The task is to find, among 10 crystals of space group P6_3/mmc that contain phosphorus, one with a net spin moment per atom of 0.44 μB ± 0.10 μB. The candidates are calculated one after another with PBE+U in VASP 6.6.1.

The volume per atom of each candidate is known from earlier calculations and is listed below.

\begin{tabular}{lr}
\hline
candidate & volume per atom (Å³) \\
\hline
GdMg3AsP2 & 23.4 \\
GdPd9P5 & 17.0 \\
EuZnP & 22.0 \\
Gd2NiAsP & 20.8 \\
Ba3NiP2O9 & 12.3 \\
EuIr9P5 & 16.6 \\
Gd9W3MoP & 25.7 \\
GdCu3P3 & 17.5 \\
GdNiP & 17.4 \\
Gd2NiP2 & 19.8 \\
\hline
\end{tabular}

Among crystals of space group P6_3/mmc that contain phosphorus, earlier results show a common trend: the larger the volume per atom, the larger the net spin moment per atom, in most cases. This trend directs the search.

For GdMg3AsP2, chosen first, the result is 1.00 μB. The last value is too high. Choosing a smaller volume per atom leads to EuZnP, with a volume per atom of 22.0 Å³, which gives 2.36 μB. The result for EuZnP does not follow the rule of thumb, since it is further from the target. The volume per atom is only part of the picture, and the search goes on. A candidate with a smaller volume per atom should bring the value down. The next one is GdNiP, whose volume per atom is 17.4 Å³, and it gives 2.42 μB. The rule of thumb fails for GdNiP, whose result moved away from the target. The volume per atom is a guide, not a complete description, and further candidates are needed. A candidate with a smaller volume per atom should bring the value down. The next one is EuIr9P5, whose volume per atom is 16.6 Å³, and it gives 0.47 μB. Its result lies within the tolerance, so this is the crystal that was looked for.